### The strain along [001] under uniaxial stress at which Ba2CaReS6 (I4/m) reaches the wanted mean nearest-neighbour distance

The mean nearest-neighbour distance of Ba2CaReS6 (I4/m) should come to 2.528 Å, within 0.001 Å. I searched for the strain along [001] under uniaxial stress that does this, using PBEsol in GPAW. The calculations can only be done at -3, -2, -1 and 0 %, so those are the values to pick from.

At 0 %, the result was 2.536 Å. We are too high at this point. It is known that stretching a crystal usually moves its atoms apart. That points to −1 %, which gives 2.535 Å. The value moved the right way but didn't get there. So I pushed on to −2 %, which gave 2.534 Å. That went the right way, but not far enough. Next was −3 %, further on. It gave 2.528 Å. This lies within the tolerance of the target. The search took four runs.